**Finding the biaxial strain in the (0001) plane that gives MgZnO2 (R-3m) a chosen density**

Using LDA in CP2K, we look for the biaxial strain in the (0001) plane that brings the density of MgZnO2 (R-3m) to 5.580 g/cm³, within 0.009 g/cm³. We treat the settings as a discrete list: -2.4, -1.6, -0.8 and 0 %. A run at any value outside this list is not possible.

A first calculation at 0 % gives 5.391 g/cm³. The value so far is too low. Since stretching a crystal usually lowers its density, we move to −0.8 %, which gives 5.452 g/cm³. If we draw a straight line through the last two results, it hits the target near −2.48 %. At −2.4 %, the nearest setting, we obtain 5.576 g/cm³. We stop here: −2.4 % gives 5.576 g/cm³, close enough to 5.580 g/cm³, and the search takes three runs.